For Ti4V3N7 (C2/m), the strain along [100] under uniaxial stress giving a volume per atom of 8.703 Å³ within 0.005 Å³ is sought by calculation (LDA, CP2K). Runs can be set up at -1, 0, +1 and +2 %. Intermediate settings are not possible.

First run at +1 %: 8.777 Å³.
Current value: too high. Since stretching a crystal usually gives it more volume, the next setting is -1 %. Result: 8.704 Å³.
That meets the target 8.703 Å³ within tolerance. Search stopped after two runs.